The target is a net spin moment per atom of 0.271 μB for CoRu4 (R-3m), with a tolerance of 0.004 μB. Runs with PBE in VASP are made at different values of the biaxial strain in the (0001) plane until it is met. No settings other than -2.4, -1.2, 0, +1.2 and +2.4 % can be run.

A first run at 0 % gives 0.284 μB. Since the value is too high and one run gives no trend, a further run follows at -1.2 %. It gives 0.263 μB. The neighbouring settings -1.2 % and 0 % bracket the target of 0.271 μB. Neither result lies within the tolerance. The closer of the two is -1.2 %, with 0.263 μB. A straight line between the two results reaches the target at about -0.7 %.